Finding the pressure that gives Sc (hcp) the wanted elastic constant C12

For Sc (hcp), we search for the pressure that gives an elastic constant C12 of 44.90 GPa within 0.80 GPa, calculating each setting with PBEsol in VASP 6.6.1. Keep in mind that calculations are available only at 0, 2, 4 and 6 GPa, so the answer has to be one of these settings.

The first run, at 0 GPa, gives 39.10 GPa.
A value that is too low at an extreme setting leaves only one direction open. Accordingly, 2 GPa was examined next, and it gave 44.52 GPa.
This meets the target of 44.90 GPa within the tolerance, so no further runs are needed.